Which biaxial strain in the (0001) plane gives Na3LiS4 (P3m1) the minimum direct gap we want

The question here is at which biaxial strain in the (0001) plane the minimum direct gap of Na3LiS4 (P3m1) reaches 1.58 eV, within 0.01 eV. We answer it with SCAN calculations in VASP 6.6.1. Before these calculations, all structures were relaxed with PBEsol. Only a fixed set of settings is available for runs, namely -2, -1, 0, +1 and +2 %.

We start at 0 % and get 1.64 eV. That is too high, and from one run we cannot tell which way to go, so the second run is at +2 %. It gives 1.75 eV. Drawing a straight line through the last two results puts the target near −1.1 %. We run the closest setting, −1 %, and get 1.58 eV. This is close enough to the target of 1.58 eV, which ends the search after three runs.